**A target formation energy among crystals that contain strontium**

Target: a formation energy of −0.4490 eV/atom, with a tolerance of 0.1000 eV/atom. Candidates: 12 crystals that contain strontium. Each is calculated in turn with PBEsol in VASP 6.6.1.

For each candidate, the volume per atom from earlier calculations is listed here.

| candidate | volume per atom (Å³) |
|---|---|
| SrGa2H2 (P-3m1) | 15.0 |
| SrZrO3 (R-3c) | 13.8 |
| SrGeCO (R3m) | 18.2 |
| K4SrSe2I2 (P4/mmm) | 45.3 |
| Sr2SnPbO6 (Pmm2) | 14.4 |
| Sr2HfCrO6 (P4/mmm) | 12.4 |
| Sr2MgSn2O7 (P-42_1m) | 16.5 |
| SrLi2Nb2S7 (I4/mmm) | 19.6 |
| SrAl2In2 (Imm2) | 24.9 |
| SrMgCuP2 (P3m1) | 20.4 |
| Ba2SrSi6 (P-3m1) | 24.0 |
| Sr3CdF8 (Pm-3m) | 15.2 |

We choose candidates with one rule in mind: in earlier results for crystals that contain strontium, those with a larger volume per atom mostly had a higher formation energy. First up is Sr2HfCrO6, which gives −2.9480 eV/atom. Because the result is too low, SrAl2In2 is calculated next. Its volume per atom of 24.9 Å³ is larger, and it yields −0.2394 eV/atom. The linear estimate from the last two results points to a volume per atom near 23.9 Å³. The nearest remaining crystal is Ba2SrSi6 (24.0 Å³), which gives −0.4060 eV/atom. That matches the target within the tolerance. This crystal is the one we were looking for.